On the share of Se replaced by S required for a prescribed density of ZnCd3Se4 (Pmm2)

At which share of Se replaced by S does the density of ZnCd3Se4 (Pmm2) attain 5.33 g/cm³, within a tolerance of 0.04 g/cm³? This question is addressed by PET-OMat-S+D3(BJ) calculations in UPET 0.3.1. In the present work, only the settings 0, 25, 50, 75 and 100 % were accessible to calculation.

We begin at 50 %, which gives 5.13 g/cm³. This value is too low, and since a single run does not indicate the direction of change, a second run is made at 100 %. It gives 4.67 g/cm³.

From a linear estimate through the last two points, the target is expected near 28 %. We therefore run at 25 %, the closest available setting, and obtain 5.33 g/cm³. The result agrees with the target of 5.33 g/cm³ within the tolerance, which concludes the search.